Using PBE in the unnamed code, we looked for the pressure at which the density of InN (wurtzite) comes to 7.58 g/cm³, allowing a deviation of 0.07 g/cm³. Calculations are available only at -2, -1, 0, 0.9, 2.1, 4.5, 9, 15, 22.5 and 30 GPa, so the answer is limited to these settings.

A first calculation at 0 GPa yields 6.66 g/cm³.
Given that pressure raises the density, a value that is too low points toward 9 GPa, and the run there gave 7.10 g/cm³.
The last two runs, joined by a straight line, suggest roughly 18.82 GPa, and the nearest setting we could use, 22.5 GPa, yields 7.62 g/cm³.
The target, 7.58 g/cm³, is thus reached within the tolerance after three runs, and the search ends.